**NaLi2F3 (Immm): setting the band gap by pressure**

Goal: find the pressure at which the band gap of NaLi2F3 (Immm) reaches 7.372 eV, within 0.030 eV. Calculations with PBE in CP2K 2026.2 are used to answer this. Only 0, 1.5, 3, 4.5 and 6 GPa are available as settings for the runs.

At 0 GPa, the first calculation returns 7.195 eV. Since the opening run already used the extreme setting and fell short, the search can only move one way from here. Running 3 GPa next: 7.516 eV. Fitting a straight line to the last pair of runs points to about 1.7 GPa. At 1.5 GPa, the nearest setting on offer, the result is 7.361 eV. That is within tolerance, so the search stops here.

Runs so far, in chronological order:

```
pressure (GPa),band gap (eV)
0,7.195
3,7.516
1.5,7.361
```